At which strain along [0001] under uniaxial stress does the volume per atom of NaScO2 (R-3m) reach 11.850 Å³, within 0.020 Å³? We answer this with calculations using PBE in GPAW 26.7.0. Settings in between cannot be run. The allowed settings are -2.4, -1.2, 0, +1.2 and +2.4 %.

The first setting tried is 0 %. It yields 11.959 Å³.

The last result was too high. The next step follows from the fact that stretching a crystal usually gives it more volume. We therefore try -1.2 %. The run gives 11.849 Å³.

This value is close enough to the target. No further runs are needed.